TiGeO4 (I-4m2), minimum direct gap. Want 2.597 eV, within 0.005 eV. Will scan biaxial strain in the (001) plane. PBEsol calculations in VASP. Settings are limited to -2.4, -1.2, 0, +1.2 and +2.4 %. Other values cannot be run.

First calculation at 0 % gives 2.633 eV. Over the target. A second setting is needed, -1.2 %. Result is 2.665 eV. A line through the last two points hits the target near +1.4 %. Closest option is +1.2 %. Got 2.612 eV. By a straight line through the last two points, the target lies at about +1.9 %. The run at +2.4 %, the closest setting available, gives 2.599 eV. That is within the tolerance. We stop here.